The aim is to find the share of Rh replaced by Au that brings the lattice parameter c of ScRh (CsCl type) to 5.51 Å, within 0.01 Å. We answer this with PET-OMAD-S in UPET. The available settings are limited to 0, 33.3, 66.7 and 100 %.

The search begins at 33.3 %, which gives 5.65 Å. Since one run alone does not reveal the direction and the value is too high, we try 100 % next and obtain 5.81 Å. Reversing direction, we calculate at 0 % and find 5.51 Å. This lies within the tolerance of the target, and the search ends here.